# On the choice of strain along [010] under uniaxial stress for a specified transverse strain in Al5P4N (Imm2)

The target is a transverse strain of -0.47 % for Al5P4N (Imm2), with a tolerance of 0.05 %. The strain along [010] under uniaxial stress is varied between runs, each calculated with PBE+D3 in SIESTA 5.4.2. At settings other than -1.6, -0.8, +0.8 and +1.6 %, no runs could be done.

The search begins at -1.6 %, where the result is 0.45 %.

It is known that a crystal that is stretched in one direction usually shrinks across it. With the current value too high, the search therefore moves to +0.8 %, where the result is -0.23 %.

A straight line fitted through the two latest points meets the target near +1.65 %. The closest setting available, +1.6 %, yields -0.46 %.

This lies within the tolerance, and the search ends after three runs.